The target is a uniaxial stress of 0.99 GPa for PtSe2 (CdI2 type), with a tolerance of 0.10 GPa. The setting varied is strain along [0001] under uniaxial stress. Each run is an LDA calculation in GPAW. Calculations can be run at -2, -1, +1 and +2 % and at no other settings.

Starting at -2 % gives a value of -1.21 GPa.

So far the result is too low. Since more stretching needs more tensile stress, the search moves to +1 %. The value there is 0.52 GPa.

The last two points, joined by a straight line, meet the target at about +1.8 %. The closest setting on offer is +2 %. There the value is 0.98 GPa.

The search ends here, after three runs. The result is within the tolerance.

Each run from the text above appears in the following table. Rows follow the order of the runs.

| strain (%) | uniaxial stress (GPa) |
|---|---|
| -2 | -1.21 |
| 1 | 0.52 |
| 2 | 0.98 |